# Setting the biaxial strain in the (001) plane to reach a chosen volume per atom in SiGe4Sn3 (Cm)

The aim is to find the biaxial strain in the (001) plane that gives SiGe4Sn3 (Cm) a volume per atom of 27.574 Å³, to within 0.030 Å³. We run calculations with MACE-MPA-0 in MACE to find it. Only the following settings are possible for the runs: -1, -0.5, 0, +0.5 and +1 %.

We begin with a run at −0.5 %. It gives 27.204 Å³. It is known that stretching a crystal usually gives it more volume. The current value is too low, so the next setting was +0.5 %. This run gave 27.506 Å³. The result moved toward the target but fell short. We take a further step, to +1 %, and get 27.660 Å³. +0.5 % and +1 % are neighbouring settings. Their results enclose the target of 27.574 Å³. Still, both miss the tolerance. The nearer result is for +0.5 %, at 27.506 Å³. A straight line between them meets the target at about +0.72 %.

Every run from the steps above appears in the table below, with the first run at the top.

```
strain (%)  volume per atom (Å³)
−0.5                      27.204
0.5                       27.506
1                         27.660
```